The volume per atom of YScSi2O7 (C2) as a function of biaxial strain in the (001) plane

The question for YScSi2O7 (C2) is which biaxial strain in the (001) plane puts its volume per atom at 12.586 Å³, allowing 0.020 Å³ either way. We find out with PBE calculations in VASP. Only the settings -2, -1, 0, +1 and +2 % were available for the calculations.

Starting with 0 %, we get 12.477 Å³.

The value so far is too low. Since stretching a crystal usually gives it more volume, the next setting should lie on the side that corrects this, so we try +2 %, which gives 12.713 Å³.

A straight line through the last two runs reaches the target at about +0.9 %. The nearest available setting is +1 %, which gives 12.596 Å³.

That is close enough to the target of 12.586 Å³, and the search stops after three runs.

To keep track of them, the runs are listed here in the same order in which they were done.

```
strain (%),volume per atom (Å³)
0,12.477
2,12.713
1,12.596
```